We want to find the biaxial strain in the (001) plane that brings the maximum zone-centre phonon frequency without LO shift of Si2Ge (I-4m2) to 474.90 cm⁻¹, within 0.60 cm⁻¹. The maximum zone-centre phonon frequency without LO shift is calculated with PBEsol, using VASP. Calculations can be run only at the following settings: -1, -0.5, 0, +0.5 and +1 %.

Starting at 0 %, the calculation gives 478.14 cm⁻¹.

This is too high, and one run alone does not show which way to go, so a second run is made at -1 %. It gives 484.50 cm⁻¹.

A straight line through the last two runs reaches the target at about +0.51 %. The nearest available setting is +0.5 %, which gives 475.21 cm⁻¹.

This is within the tolerance, so the search ends here after three runs.